Out of 12 crystals of four elements, one with an effective electron mass of 0.480 mₑ is wanted, within 0.010 mₑ. The effective electron mass of each candidate is calculated separately, with r2SCAN in VASP 6.6.1. The table below lists the band gap of every candidate, taken from earlier calculations.

| candidate | structure | band gap (eV) |
|---|---|---|
| Hf2InAgO6 | I-42m | 1.5 |
| KLuZr2O6 | Pmm2 | 4.2 |
| Lu3Al4InO12 | R3 | 3.9 |
| Na3BSeS2 | C2/c | 2.8 |
| NaSn2BiO6 | P4mm | 2.1 |
| TaNbAg2O6 | R-3 | 1.8 |
| BaSrTi2O6 | P4/mmm | 2.2 |
| AlAgSnTe4 | I-4 | 0.9 |
| Ca6SbAsN2 | Fm-3m | 0.9 |
| BeAl2P2S | P-6m2 | 0.7 |
| Cd8Te6SeS | Pmm2 | 1.0 |
| Y2Sc3In3N8 | Pm | 1.3 |

Among crystals of four elements, a larger band gap has mostly gone together with a larger effective electron mass in earlier results, and the search uses this to choose the next candidate.

We start with Ca6SbAsN2, which gives 0.253 mₑ. Since the value is too low, the next choice is TaNbAg2O6, with a larger band gap of 1.8 eV. The result is 0.472 mₑ. This is the crystal the search was looking for.